We have 11 crystals of space group Amm2, and we want the one whose transverse speed of sound comes to 2.5 km/s, give or take 0.1 km/s. Each candidate gets its own PET-OMAD-S calculation in UPET.

The table below lists the volume per atom for each candidate, taken from earlier calculations.

```
candidate     volume per atom (Å³)
Lu3In2Pt3Sn                   20.3
Sr3Ca3Zn2Au2                  29.5
NbWO5                         13.5
TaNbN2                        10.7
SrHfPt2                       21.5
WMoSi2Ge2                     14.1
HfTiSi4                       14.9
TiW2CN2                       10.0
GeSnSbCl                      24.1
TaNbSi2                       15.7
RbBC7                         13.7
```

To choose the next candidate, we lean on earlier results for crystals of space group Amm2, which show that those with a larger volume per atom mostly have a lower transverse speed of sound. Starting with RbBC7, the transverse speed of sound is 5.2 km/s. The result exceeds the target. The next choice, GeSnSbCl, has a larger volume per atom of 24.1 Å³ and gives 1.9 km/s. A straight line through the last two results puts the target at a volume per atom of about 22.2 Å³. Of the crystals left, SrHfPt2 comes closest with 21.5 Å³, and it gives 1.5 km/s. SrHfPt2 doesn't follow the rule of thumb, since its result lies further from the target. So there is more to it than the volume per atom. As the result falls short of the target, TaNbSi2, with a smaller volume per atom of 15.7 Å³, is calculated next and gives 2.5 km/s. This result is close enough to 2.5 km/s, which makes it the crystal we were after.